**Finding a match for a given shear modulus in crystals that contain zinc**

Search among 11 crystals that contain zinc for a shear modulus of 49.1 GPa, tolerance 1.0 GPa. Method: MACE-MPA-0 in MACE 0.3.16, one candidate per run. Earlier runs already give the volume per atom for all candidates. See the table.

```
candidate	structure	volume per atom (Å³)
Zn6Cd6TeSe2S9	P31m	24.6
Zn6GeO7	C2/m	10.7
ZnP2	Pna2_1	20.0
Mg2Zn5CdO8	P1	12.8
Zn5Hg3S8	P3m1	22.6
CaZnCu4	P-6m2	15.8
Zn2TeSe	R3m	26.7
LiZn3SbO6	R-3c	12.1
MgZn2Se3	Imm2	24.9
Zn3CuO4	Pm	12.3
ZnHgPb6Se8	P2/m	30.2
```

Guide for the choice: among crystals that contain zinc, a larger volume per atom has mostly come with a lower shear modulus in earlier results.

Run 1 is Zn6Cd6TeSe2S9. The shear modulus comes out at 19.9 GPa.

Below target. Next candidate: LiZn3SbO6, whose volume per atom is smaller at 12.1 Å³. Result: 49.7 GPa.

This is the crystal that was looked for. The search ends after two runs.